**Target mean nearest-neighbour distance for Co2NiPdGe4 (Pm): search over biaxial strain in the (001) plane**

Calculations with PBEsol in VASP are used to determine the biaxial strain in the (001) plane at which the mean nearest-neighbour distance of Co2NiPdGe4 (Pm) equals 2.3383 Å, within 0.0005 Å. Runs can be performed at -0.75, 0, +0.75 and +1.5 %, and at no other setting.

A first calculation at 0 % gives 2.3422 Å.

It is known that stretching a crystal usually moves its atoms apart. As the value was too high, the search moved to -0.75 %, and the result was 2.3386 Å. The result agrees with the target of 2.3383 Å within the tolerance, so no further runs were made.